# Setting the volume per atom of AlGa2Sb2As (Cm) by adjustment of share of Ga replaced by In

The objective is a volume per atom of 29.68 Å³ for AlGa2Sb2As (Cm), to within 0.20 Å³, by adjusting the share of Ga replaced by In. Each run is a MACE-MPA-0 calculation in MACE. Only the following settings can be evaluated: 0, 25, 50, 75 and 100 %.

The first run, at 75 %, gives 30.68 Å³. With the value too high and only one run available, the correct direction is unknown. A run at 25 % gives 28.72 Å³. A straight line through the last two runs reaches the target at about 49 %. The nearest available setting is 50 %, which gives 29.67 Å³. The result agrees with the target of 29.68 Å³ within the tolerance, so no further runs are needed.